# Adjustment of biaxial strain in the (010) plane for a prescribed band gap of ZnCdO2 (Cm)

For ZnCdO2 (Cm), the biaxial strain in the (010) plane is to be found at which the band gap equals 0.207 eV to within 0.008 eV. The question is answered by calculations with RPBE, using VASP. The crystal structures had been relaxed with PBE before these calculations. No settings other than -2, -1, 0 and +1 % were considered in the calculations.

First, a run at +1 % is performed, giving 0.151 eV. The extreme setting used first gave too low a value. Consequently, only the settings on one side were left to be tried, and the run with -1 % followed, yielding 0.231 eV. A linear estimate through the last two results gives about -0.4 %. The closest available setting, 0 %, is used next and yields 0.192 eV. Although 0.207 eV is bracketed by the results for -1 % and 0 %, which are neighbouring settings, neither result is close enough to it. No finer setting is available. The best result is 0.192 eV, for 0 %, and linear interpolation puts the target at about -0.4 %.